At which biaxial strain in the (110) plane does the electronic permittivity of MgC2 (rutile) reach 4.240, within 0.006? We answer this with PBEsol calculations in the unnamed plane-wave code. In this exercise, calculations are limited to -0.8, 0, +0.8 and +1.6 %.

Starting at 0 %, we obtain 4.287.

The value lies above the target, and one run alone does not show the direction. So we also calculate at -0.8 % and get 4.318.

That moved away from the target. We therefore turn around and try +1.6 %, which gives 4.226.

The target lies between the results at 0 % and +1.6 %, so the next run is at +0.8 %, between the two. It gives 4.256.

Between +0.8 % and +1.6 % there is no other setting to try, and the target of 4.240 falls between their results. Neither result is within the tolerance. We report +1.6 % as the closest, with 4.226, and note that a straight line between the two results crosses 4.240 at about +1.23 %.

To keep track, every run mentioned above is listed here in the order in which it was made.

```
strain (%)	electronic relative permittivity
0	4.287
-0.8	4.318
1.6	4.226
0.8	4.256
```